### Choosing among crystals of space group C2/m by Fermi velocity

The task is to find, among 10 crystals of space group C2/m, one with a Fermi velocity of 4.5 ×10⁵ m/s within 0.3 ×10⁵ m/s. Candidates are calculated one after another using r2SCAN in the unnamed plane-wave code. The following table gives the mean nearest-neighbour distance for each candidate, as found in earlier calculations.

| candidate | mean nearest-neighbour distance (Å) |
|---|---|
| InAg | 2.849 |
| GaAlSb2 | 2.833 |
| Ta2I | 2.731 |
| GaInSb2 | 2.915 |
| Al2NiRh | 2.508 |
| Al2PtRh | 2.584 |
| In3Sn | 3.273 |
| Al3Cu | 2.661 |
| V2GeC | 2.160 |
| InSb | 3.244 |

To guide the choice, we rely on earlier results for crystals of space group C2/m: where the mean nearest-neighbour distance is larger, the Fermi velocity is mostly higher as well.

First, InSb is calculated, giving a Fermi velocity of 12.0 ×10⁵ m/s. Since the value is too high, we try Al2PtRh, whose mean nearest-neighbour distance is smaller at 2.584 Å. The result is 5.5 ×10⁵ m/s. A linear estimate from the last two results suggests a mean nearest-neighbour distance of about 2.482 Å. Among those left, Al2NiRh is nearest, with 2.508 Å. Its result is 4.6 ×10⁵ m/s. The search ends with Al2NiRh, whose value of 4.6 ×10⁵ m/s is within the tolerance.